**Matching a target lattice parameter b in Co2NiPtSi4 (Pm) by varying the share of Si replaced by Al**

For Co2NiPtSi4 (Pm), the aim is a lattice parameter b of 3.30 Å within 0.01 Å. The share of Si replaced by Al is varied, and each setting is calculated with PBEsol in CP2K 2026.2. Only the settings 0, 6.25, 12.5 and 25 % were available for the runs.

The initial setting is 12.5 %, and it gives 3.27 Å. The value is below the target. Since one run alone does not indicate the direction, we try 25 %, which gives 3.18 Å.

A straight line through the last two runs reaches the target at about 8.3 %. The nearest available setting is 6.25 %, which gives 3.30 Å. This lies within the tolerance, which completes the search.